**Finding the biaxial strain in the plane normal to [111] that gives BP (zinc blende) a wanted volume per atom**

For BP (zinc blende), we look for the biaxial strain in the plane normal to [111] that brings the volume per atom to 11.08 Å³, within 0.03 Å³. Each setting is calculated with LDA, using the unnamed code. Only the following settings can be run: -2.5, -2.08, -1.25, -0.83, -0.42, 0, +0.42, +0.83, +1.25 and +2.08 %.

Run 1 is at −2.5 %. It gives 10.82 Å³.
Current value: too low. Because stretching a crystal usually gives it more volume, the search moves toward −2.08 %. Result: 10.90 Å³.
A straight line through the last two runs reaches the target at about −1.14 %. The nearest available setting is −1.25 %, which gives 11.07 Å³.
The result falls within the tolerance. No further runs are needed.